For AlIn3Cu4O8 (C2/m) we are looking for the biaxial strain in the (001) plane that gives a band gap of 0.559 eV, with a tolerance of 0.006 eV. The calculations use PBEsol in GPAW. The list of possible settings is short: -1.5, -0.75, 0, +0.75 and +1.5 %. Nothing outside that list can be run.

We begin at 0 %, which gives 0.522 eV. The result is too low, and we need a second point to know which way to move. At +1.5 % we get 0.441 eV. From the last two runs, a linear estimate says about -0.69 %. We go to -0.75 %, as close as we can get, and the result is 0.547 eV. We keep going in the same direction, to -1.5 %, since the last step didn't reach the target. The result is 0.563 eV. Close enough, so no further runs are needed. An interpolation between the runs suggests that exactly 0.559 eV is reached at about -1.313 %.